Find the biaxial strain in the (001) plane for which the minimum direct gap of ZnTe (zinc blende) equals 1.04 eV, within 0.01 eV. The calculations use PBE and run in VASP 6.6.1. Calculations are available only at -0.75, 0, +0.75 and +1.5 %.

Start with 0 %. The calculation returns 1.07 eV. The value is above the target. We do not yet know the direction. A second run at +0.75 % gives 1.00 eV. The answer is that no available setting works. The target 1.04 eV lies between the results of the neighbours 0 % and +0.75 %, and both are outside the tolerance. The closest is 0 %, giving 1.07 eV. A straight line through the two results reaches the target near +0.32 %.